### Search of single layers that contain bromine for a given band gap

Which of 12 single layers that contain bromine has a band gap of 2.944 eV, within 0.100 eV? Candidates are calculated one by one with vdW-DF-cx in SIESTA. For each candidate, mean nearest-neighbour distance is already known from earlier calculations:

```
candidate  mean nearest-neighbour distance (Å)
CoNiBr4                                 2.5410
PbIBr                                   3.1210
NiSnBr4                                 2.6490
NbAlBr2N2                               2.1979
YCBr                                    2.1847
BiSbBr6                                 2.8568
PbBr2                                   3.0524
CdBr2                                   2.7902
FeNiBr4                                 2.5575
CoSBr                                   2.2864
CdPb2Br6                                2.8620
NiCuBr4                                 2.5344
```

Among single layers that contain bromine, earlier results link a larger mean nearest-neighbour distance to a larger band gap in most cases. The search uses this to pick the next candidate.

Starting point NiSnBr4, result 0.420 eV. The result is below target, so PbIBr, with a larger mean nearest-neighbour distance of 3.1210 Å, is next. It gives 2.898 eV. This crystal meets the target within tolerance. The search stops here.